**Search among crystals that contain oxygen for a target volume per atom**

The question addressed was which of 10 crystals that contain oxygen would have a volume per atom of 12.493 Å³ with a tolerance of 0.300 Å³. Calculations with PBEsol in Quantum ESPRESSO were performed on one candidate at a time.

The candidates are listed below together with their mean atomic mass, which was known in advance.

```
candidate          mean atomic mass (u)
Ba2CuAg3O4 (C2/m)                  72.6
GeO2 (P4_2/mnm)                    34.9
TiGeO3 (P4mm)                      33.7
CaTaNO2 (P4mm)                     53.4
YAlGaBiO6 (R3)                     49.1
Hf2N2O (Cmc2_1)                    80.2
PbTiO3 (R3m)                       60.6
Ag2O (Pn-3m)                       77.2
Li3AlGa2S5O (Cm)                   30.3
Ba3GaO5 (I4/mcm)                   62.4
```

For crystals that contain oxygen, previous results indicated that the mean atomic mass and the volume per atom mostly rose together, those with a higher mean atomic mass having a larger volume per atom. This informed the selection.

The first calculation, for YAlGaBiO6, yielded 10.994 Å³. As the value fell short of the target, the next candidate was PbTiO3, whose mean atomic mass was higher at 60.6 u. The result was 12.312 Å³. This crystal satisfied the requirement of 12.493 Å³, and the search closed after two runs.